The volume per atom of TaMoN (P4/nmm) as a function of biaxial strain in the (110) plane

Using r2SCAN in VASP, we search for the biaxial strain in the (110) plane that gives TaMoN (P4/nmm) a volume per atom of 12.125 Å³, within 0.020 Å³. Only the settings -2.25, -1.5, -0.75 and 0 % were available for the calculations.

The search begins at 0 %, with a result of 12.390 Å³. The value so far is too high. Since stretching a crystal usually gives it more volume, the next setting should lie on the side that corrects this, so we try −1.5 %, which gives 12.123 Å³. The result is within the tolerance, so the search is complete after two runs in total.